At which strain along [1-100] under uniaxial stress does the mean nearest-neighbour distance of In2SbP (R3m) reach 2.653 Å, within 0.001 Å? Calculations with SevenNet-l3i5 in SevenNet 0.13.0 are used to answer this question. Calculations are available only at the following settings: -2.4, -1.2, 0, +1.2 and +2.4 %.

At 0 %, the starting point, the calculation returns 2.666 Å.

It is well established that stretching a crystal usually moves its atoms apart. As the current result was too high, the setting -2.4 % was the sensible next choice, and it returned 2.653 Å. This meets the target within the tolerance, and two runs were needed in all.